Calculations with CHGNet 0.3.0, run in the chgnet package, can tell us at which biaxial strain in the (0001) plane the mean nearest-neighbour distance of Pb2SeS (R-3m) comes to 3.0537 Å, within a tolerance of 0.0010 Å. The calculations can only be carried out at a fixed set of settings, namely 0, +1.5, +3 and +4.5 %.

The search opens at 0 %, with a result of 3.0353 Å.

The value so far is too low. Since stretching a crystal usually moves its atoms apart, the next setting to try is +1.5 %, on the side this points to. It gives 3.0453 Å.

A straight line through the last two runs reaches the target at about +2.8 %. The nearest available setting is +3 %, which gives 3.0534 Å.

With this, the target of 3.0537 Å is met within the tolerance, and no further runs are needed.